Which of the 10 single layers that contain sulfur has an effective hole mass of 0.710 mₑ, within 0.020 mₑ? To answer this, candidates were calculated one after another with PBE+D3(BJ) in GPAW 26.7.0.

Prior calculations have established the minimum direct gap of all the candidates, and we summarise them as follows.

```
candidate     minimum direct gap (eV)
CaBiS2F                         0.733
VReTeS3                         1.040
Mo2TeSe2S                       1.386
ZrHfTiS6                        1.099
Hf4TiS10                        0.650
ZrHfS4                          1.118
Zr2Se3S3                        0.467
ZrSnS4                          0.919
HfS3                            1.142
Bi2Sb2Te4SeS                    1.019
```

Among single layers that contain sulfur, earlier results show that a larger minimum direct gap generally goes with a larger effective hole mass. This trend guided the choice of candidates.

The first candidate, ZrSnS4, gave an effective hole mass of 0.332 mₑ. With the result below the target, the search moved to ZrHfTiS6, whose minimum direct gap is larger at 1.099 eV, and obtained 0.218 mₑ. Contrary to the rule of thumb, the value for ZrHfTiS6 lies further from the target, so the minimum direct gap is not all that matters. The search was continued. Since the value was too low, Mo2TeSe2S was calculated next, its minimum direct gap of 1.386 eV being larger. The result was 0.702 mₑ. This crystal thus satisfies the target of 0.710 mₑ and concludes the search.